The aim was to identify, among 14 crystals that contain gallium, a crystal whose longitudinal speed of sound equals 7.38 km/s to within 0.20 km/s. Calculations at the PBEsol level were run with the unnamed code for one candidate at a time.

Values of volume per atom from earlier calculations are collected below for all candidates.

| candidate | volume per atom (Å³) |
|---|---|
| Al3GaIn2N6 (P3m1) | 12.2 |
| Cs2LiGaH4F2 (C2/m) | 15.8 |
| LiGaSe2 (I-42d) | 23.0 |
| Ga3In5Sb8 (I-4m2) | 32.3 |
| ScAlGa2O6 (R3) | 9.8 |
| Ba3Ga2O6 (I4/mmm) | 15.2 |
| Sr2CaGa3Ge3H3 (R3) | 18.0 |
| GaB3As4 (P3m1) | 15.5 |
| Ti2GaN (R3m) | 12.7 |
| Ga3InAs2P2 (Pm) | 22.6 |
| AlGa5As3PN2 (Pm) | 18.0 |
| Y3Sc2GaN6 (C2/m) | 12.6 |
| AlGa2Cu3S6 (C2/m) | 18.7 |
| GaP (WC type) | 17.1 |

The selection is guided by earlier results for crystals that contain gallium, in which a larger volume per atom mostly went with a lower longitudinal speed of sound.

For Y3Sc2GaN6, calculated first, the result was 7.61 km/s. The value exceeds the target. Accordingly, Ti2GaN, whose volume per atom is larger at 12.7 Å³, was calculated next and yielded 7.46 km/s. This crystal meets the tolerance and is recorded as the result of the search, which required two runs.